Looking for the share of P replaced by As that puts the Debye temperature of AlB2SbP2 (P3m1) at 555.7 K to within 5.0 K, using r2SCAN calculations in the unnamed code. The available settings are limited to 0, 25, 50, 75 and 100 %, and the answer must be sought among these.

First run at 100 %: 481.1 K. Since the first run already used an extreme setting and its value was too low, the search can only move one way. 75 % is next and gives 506.2 K. A straight line through the last two runs hits the target at about 26 %. The nearest available setting is 25 %, which gives 559.1 K. That is within the tolerance, so the search stops here after three runs.

All runs so far, in the order we ran them:

```
share replaced (%)  elastic Debye temperature (K)
100                                         481.1
75                                          506.2
25                                          559.1
```